At which strain along [0001] under uniaxial stress does the volume per atom of MgZnO2 (R-3m) reach 9.528 Å³ within 0.010 Å³? Determined by calculations with PBEsol in the unnamed plane-wave code. Calculations can be run at -2, -1, 0, +1 and +2 % and at no other settings.

At -1 % the value is 9.480 Å³. 0 % comes next, because the value is too low and stretching a crystal usually gives it more volume. It yields 9.529 Å³. The search is complete after two runs, as this result lies within tolerance.